**Status of the search among crystals that contain selenium for a wanted mean nearest-neighbour distance**

Among 11 crystals that contain selenium, I am looking for one with a mean nearest-neighbour distance of 2.549 Å, within 0.010 Å. I calculate the mean nearest-neighbour distance one candidate at a time with rev-vdW-DF2 in VASP.

For every candidate I already have the mean atomic mass, given in this table.

```
candidate	structure	mean atomic mass (u)
MgIn2Se4	R-3m	81.4
W2Mo2TeSe3S4	Pm	87.7
Mo3Se2S4	P3m1	63.8
NiSe	wurtzite	68.8
HfSeS	C2/m	96.5
Fe2SeSO	P-6m2	47.7
TiReSe4	P-6m2	91.7
TaPtTe2Se2	Pm	131.5
PtWTe2Se2	Pm	132.0
W2Mo2Te7Se	Pm	127.6
VWSe2S2	P3m1	76.1
```

Earlier results for crystals that contain selenium indicate that the mean nearest-neighbour distance tends to be larger when the mean atomic mass is higher, so I chose candidates with this in mind.

1. The first calculation, for HfSeS, gives 2.586 Å.
2. Since the result is too high, I moved to TiReSe4, whose mean atomic mass is lower at 91.7 u. The result is 2.546 Å.

This crystal is the one that matches the target of 2.549 Å, so the search is complete.